Determination of the biaxial strain in the (0001) plane at which Ga2SeS (P6_3mc) attains a target density

The question addressed was at which biaxial strain in the (0001) plane the density of Ga2SeS (P6_3mc) attains 4.592 g/cm³, within 0.005 g/cm³. It was answered by PBE+D3(BJ) calculations performed with VASP. Calculations can be performed only at the following settings: -1.5, -1, -0.5 and 0 %.

Initially, 0 % was used, and 4.524 g/cm³ was obtained.

A value that is too low has been obtained up to this point. Since stretching a crystal usually lowers its density, the setting -0.5 % is selected next, and the result is 4.558 g/cm³.

A linear estimate from the two most recent runs gives about -1.00 %. Since -1 % is the nearest available setting, it was used. The result was 4.593 g/cm³.

The target of 4.592 g/cm³ is thus met within the tolerance, and the search is ended after three runs.

The complete sequence of runs is given in the following table.

| strain (%) | density (g/cm³) |
|---|---|
| 0 | 4.524 |
| -0.5 | 4.558 |
| -1 | 4.593 |